The phonon-limited resistivity at 300 K of crystals of space group I4/mmm that contain silicon and the choice of a candidate

Among 8 crystals of space group I4/mmm that contain silicon, a crystal is sought whose phonon-limited resistivity at 300 K is 21.97 μΩ cm, within 0.50 μΩ cm. Each candidate is calculated in turn with PBEsol, using the unnamed plane-wave code.

From earlier calculations, the candidates have the following values of Drude plasma energy.

| candidate | Drude plasma energy (eV) |
|---|---|
| LaIr2Si2 | 4.01 |
| ZrNi2Si2 | 5.25 |
| LaRu2Si2 | 4.31 |
| LaNi2Si2 | 4.58 |
| TaSi2 | 5.67 |
| VSi2 | 4.81 |
| YNi2Si2 | 5.02 |
| NbSi2 | 5.33 |

The choice is guided by earlier results for crystals of space group I4/mmm that contain silicon: in these, a higher Drude plasma energy mostly accompanies a lower phonon-limited resistivity at 300 K.

1. Starting with LaRu2Si2, the result is 15.40 μΩ cm.
2. The value lies below the target. The next candidate has a lower Drude plasma energy: LaIr2Si2, at 4.01 eV, which gives 22.25 μΩ cm.

With the target at 21.97 μΩ cm, this result is close enough, and the search concludes with this crystal.